From a set of 9 crystals of space group P31m, a crystal with a maximum zone-centre phonon frequency without LO shift of 486.4 cm⁻¹ is sought, with a tolerance of 20.0 cm⁻¹. The maximum zone-centre phonon frequency without LO shift is computed for one candidate at a time using PET-OMat-S in UPET 0.3.1.

For all candidates, the volume per atom has already been calculated. The values are collected below.

| candidate | volume per atom (Å³) |
|---|---|
| Zn6Te3SeS2 | 25.4 |
| Si5SnC6 | 11.3 |
| AlIn2B3N6 | 9.9 |
| MgCd3Co2O6 | 14.6 |
| Pb3SeS2 | 34.5 |
| Si5Ge | 20.9 |
| TaSi5C6 | 11.1 |
| Al2Ga3InN6 | 12.0 |
| ZnCd5SeS5 | 25.7 |

In earlier results for crystals of space group P31m, those with a larger volume per atom have mostly shown a lower maximum zone-centre phonon frequency without LO shift. The search makes use of this relation when selecting candidates.

For Si5SnC6, the first crystal considered, the calculation gives 847.5 cm⁻¹. Since the result exceeds the target, the next candidate should have a larger volume per atom. Zn6Te3SeS2, at 25.4 Å³, is selected and yields 278.9 cm⁻¹. Fitting a straight line to the last two points gives a volume per atom of roughly 20.3 Å³ for the target. Among the candidates left, Si5Ge, with 20.9 Å³, is closest. Its result is 491.6 cm⁻¹. The value agrees with the target of 486.4 cm⁻¹ within the tolerance, so this crystal is the one being looked for.